The aim is to find which of 11 crystals that contain lanthanum has a mean nearest-neighbour distance of 2.089 Å, within 0.050 Å. The mean nearest-neighbour distance is calculated for one candidate at a time with PET-OMat-S in UPET. For every candidate, the mean atomic mass is known beforehand, as shown below.

```
candidate	structure	mean atomic mass (u)
LaNi2Si3	P6/mmm	56.8
LaRu3Pb2	P6/mmm	142.8
LaY3Al8	C2/m	51.8
LaRhSi3	I4mm	65.2
LaY3O6	Cm	50.2
LaMg2	I4_1/amd	62.5
LaCu3Pt2	P6/mmm	120.0
La4BiSb3	Pm-3m	141.2
LaAl2BiO6	R32	49.8
RbKLa2Te4	C2/m	114.1
La2AlFeO6	P4/mmm	45.7
```

Earlier results for crystals that contain lanthanum show that those with a higher mean atomic mass mostly have a larger mean nearest-neighbour distance. This was used to guide the choice of the next candidate.

The first calculation, for LaY3O6, gives 2.271 Å. Too high, so a crystal with a lower mean atomic mass is tried: La2AlFeO6, at 45.7 u, which gives 2.064 Å. The search stopped here, since this crystal gives the required value within the tolerance.